# Searching elemental crystals for a chosen maximum zone-centre phonon frequency without LO shift

In this example, the question is which of 10 elemental crystals has a maximum zone-centre phonon frequency without LO shift of 236 cm⁻¹, within 5 cm⁻¹. We calculate the maximum zone-centre phonon frequency without LO shift for one candidate at a time, using SCAN in VASP.

Earlier calculations give the mean nearest-neighbour distance of each candidate, listed in the table below.

\begin{tabular}{lr}
\hline
candidate & mean nearest-neighbour distance (Å) \\
\hline
Si (diamond) & 2.3491 \\
Ag (hcp) & 2.8901 \\
Rh (hcp) & 2.6613 \\
Ti (hcp) & 2.8568 \\
Al (hcp) & 2.8000 \\
Se (P3\_121) & 2.3782 \\
Ge (diamond) & 2.4611 \\
Sn (diamond) & 2.8394 \\
Mg (hcp) & 3.1586 \\
Te (P3\_121) & 2.8754 \\
\hline
\end{tabular}

For elemental crystals, earlier results show a common pattern: when the mean nearest-neighbour distance is larger, the maximum zone-centre phonon frequency without LO shift is mostly lower. Let's use that to pick candidates. We begin with Sn. Its calculated maximum zone-centre phonon frequency without LO shift is 183 cm⁻¹. Because the result is too low, we choose Rh, whose mean nearest-neighbour distance of 2.6613 Å is smaller. Its result is 241 cm⁻¹. Here we have found the crystal we wanted, after two runs.